Screening crystals of space group Pmm2 for a target Debye temperature

The search covers 13 crystals of space group Pmm2, looking for one with a Debye temperature of 349.70 K, within 8.00 K. Each candidate is calculated separately with PBE in VASP 6.6.1. Earlier calculations give the volume per atom of each candidate, as listed below.

| candidate | volume per atom (Å³) |
|---|---|
| Cs2TaNbO6 | 18.62 |
| CaMgAsI | 37.31 |
| Zn2Hg2SeS3 | 24.21 |
| ZnSnAsP | 24.71 |
| CdHgTeS | 31.20 |
| Ca3SbAs | 36.68 |
| Al2In2SbAsP2 | 26.34 |
| AlInSbP | 27.96 |
| Al3InSbAsP2 | 25.01 |
| MgHgTeSe | 32.06 |
| Al2In2SbAs2P | 27.11 |
| YScIn2N4 | 13.11 |
| ZrAl2Sn | 20.22 |

A pattern from earlier results for crystals of space group Pmm2 helps here: those whose volume per atom is larger mostly have a Debye temperature that is lower. For Ca3SbAs, the first candidate, the result is 189.85 K. The value is below the target, so the next choice is Al2In2SbAsP2, with a smaller volume per atom of 26.34 Å³, and it gives 303.97 K. A linear estimate from the last two results points to a volume per atom near 22.20 Å³. The closest remaining candidate is ZrAl2Sn, with 20.22 Å³, and its result is 348.30 K. This crystal meets the target, and the search stops here.